We look for the thickness of a film with (11-20) faces that brings the surface energy of ZrS (WC type) to 1.670 J/m² (tolerance 0.010 J/m²), calculating with PBE in GPAW. Settings available for runs: 3.5, 5.2, 6.9 and 8.6 Å. Intermediate values are not covered.

The search begins at 8.6 Å, with a result of 1.695 J/m².

6.9 Å is tried next and gives 1.665 J/m². It was the only direction left, because the first run used an extreme setting and its value was too high.

This matches the target of 1.670 J/m² within tolerance. The search stops after two runs.